**Finding the biaxial strain in the (001) plane that gives Nb (bcc) a target mean nearest-neighbour distance**

The aim was a mean nearest-neighbour distance of 2.841 Å for Nb (bcc), to within 0.001 Å, by adjusting the biaxial strain in the (001) plane. The calculations used PET-OMAD-S in UPET 0.3.1. Calculations can only be run at the following settings: 0, +0.8, +1.6 and +2.4 %.

At +1.6 %, the calculation gives 2.848 Å. At this point the result is too high. It is known that stretching a crystal usually moves its atoms apart, so the search moves to 0 %. This gives 2.835 Å.

A straight line through the last two runs reaches the target at about +0.74 %. The nearest available setting is +0.8 %, which gave 2.841 Å. That is close enough to the target of 2.841 Å, and the search concludes after three runs.

The table that follows lists each of the runs described above, in the order in which they were carried out.

```
strain (%),mean nearest-neighbour distance (Å)
1.6,2.848
0,2.835
0.8,2.841
```